For MgZnCdO3 (Imm2), we want to find the thickness of a film with (100) faces at which the mean nearest-neighbour distance comes to 1.973 Å, within 0.001 Å. We answer this with calculations using PBEsol in Quantum ESPRESSO. It helps to know from the start that runs are possible only at 5, 6.7, 8.3 and 10 Å and at no setting in between.

We begin at 8.3 Å. This first run gives 1.970 Å. The result is lower than we want, but one run cannot tell us the direction to take. We therefore make a second run at 10 Å, which gives 1.973 Å. Because this is within the tolerance, the search is finished after two runs.